## Which biaxial strain in the (0001) plane gives ScGa2InO6 (P-3m1) the band gap we want?

At which biaxial strain in the (0001) plane does the band gap of ScGa2InO6 (P-3m1) reach 2.39 eV, within 0.02 eV? We answer this with PBE calculations in GPAW. The atomic positions and cell shapes were relaxed with PBEsol first. The available runs cover -2, -1, 0, +1 and +2 %, and no other settings.

We start at 0 % and get 2.20 eV. The value lies below the target, and one run alone does not show the direction. So we also calculate at +2 % and get 2.02 eV. The linear estimate from the last two runs is about −2.1 %. Of the available settings, −2 % is nearest. It gives 2.39 eV. The result is within the tolerance, and the search is finished after three runs.